The question addressed is which biaxial strain in the (001) plane brings the band gap of MgGa4CdO8 (F-43m) to 2.311 eV, within 0.010 eV. Answers are obtained from LDA calculations carried out in SIESTA 5.4.2. Within this study, a crystal can be evaluated at -2, -1, 0, +1 and +2 % only.

Starting at 0 %, one obtains 2.400 eV. The result lies above the target. To establish which way to proceed, the calculation is repeated at −1 %, with the result 2.422 eV.

As the value moved away from the target, the setting is changed in the opposite direction, to +1 %. This yields 2.317 eV. The result lies within the tolerance, so the search is concluded.

For reference, all runs discussed so far are collected below, in chronological order.

```
strain (%)  band gap (eV)
0                   2.400
−1                  2.422
1                   2.317
```